# Target bulk modulus in elemental crystals

Search among 10 elemental crystals for a bulk modulus of 28 GPa (tolerance 5 GPa). Each candidate run separately, PET-OMat-S in UPET 0.3.1. From earlier calculations, mean nearest-neighbour distance is already available for each candidate:

```
candidate  structure  mean nearest-neighbour distance (Å)
Ac               fcc                               4.0056
Mg          P6_3/mmc                               3.1766
Ti               hcp                               2.8786
Cr               bcc                               2.4681
Hf            P6/mmm                               2.9527
Si              Ia-3                               2.3420
Si              Cmcm                               2.3533
Pd               fcc                               2.7883
Cu               hcp                               2.5509
Gd               hcp                               3.5579
```

Earlier results for elemental crystals show that a larger mean nearest-neighbour distance mostly goes with a lower bulk modulus. This guides the choice of candidates here. Start with Cr: 204 GPa. Above target. The next candidate, Ac, has a larger mean nearest-neighbour distance of 4.0056 Å and returns 21 GPa. This is too low, so the next candidate has a smaller mean nearest-neighbour distance: Gd, with 3.5579 Å. It gives 30 GPa. This crystal fits. No further candidates checked.